### KLiTe (P4/nmm): tuning the maximum zone-centre phonon frequency without LO shift through the biaxial strain in the (001) plane

Calculations with PBE in VASP are used to find a biaxial strain in the (001) plane for KLiTe (P4/nmm). At that setting, the maximum zone-centre phonon frequency without LO shift should equal 316.74 cm⁻¹ within 0.90 cm⁻¹. Only the settings -2, -1, 0, +1 and +2 % can be computed. Values between them are not available.

The search starts at -2 %, which gives 330.84 cm⁻¹. The value from the first run is too high. That run used the outermost setting, so nothing lies further in that direction. We therefore turn to 0 %, and obtain 320.74 cm⁻¹. The last two runs define a straight line. It meets the target at roughly +0.8 %. The closest setting available is +1 %, with a result of 316.38 cm⁻¹. This is within the tolerance. No further run is needed.